Tuning the mean nearest-neighbour distance of BAs (zinc blende) through the share of As replaced by N

We want the mean nearest-neighbour distance of BAs (zinc blende) to equal 1.545 Å, within 0.030 Å. The setting we vary is the share of As replaced by N. Each run is a PBEsol calculation in VASP 6.6.1. Keep in mind that only a few settings are available. They are 0, 25, 50, 75 and 100 %.

Let us start with 25 %. The result is 1.834 Å.

The result is above the target. We do not yet know the direction to move. We try 50 % and get 1.772 Å.

We are getting closer. To reach the target, we go further, to 100 %. This yields 1.562 Å.

That is what we wanted. The target of 1.545 Å is reached within the tolerance, and the search ends after three runs.